The aim of this search is to find the biaxial strain in the (001) plane at which the mean nearest-neighbour distance of HfTiVN3 (I4mm) reaches 2.0601 Å, within 0.0004 Å. Each run is a MACE-MPA-0 calculation in MACE. Runs are available only at the following settings: -1, -0.5, 0, +0.5 and +1 %.

Starting at 0 %, the calculation returns 2.0660 Å.

The result lies above the target. With only one run, the direction is not yet known, so the next run is placed at -1 %. It gives 2.0686 Å.

The last step increased the distance to the target, so the next setting, +0.5 %, lies on the other side. It gives 2.0631 Å.

From the last two runs, a linear estimate puts the target at about +1.32 %. The run is made at +1 %, the nearest available setting, and gives 2.0601 Å.

This value matches 2.0601 Å within the tolerance, which ends the search.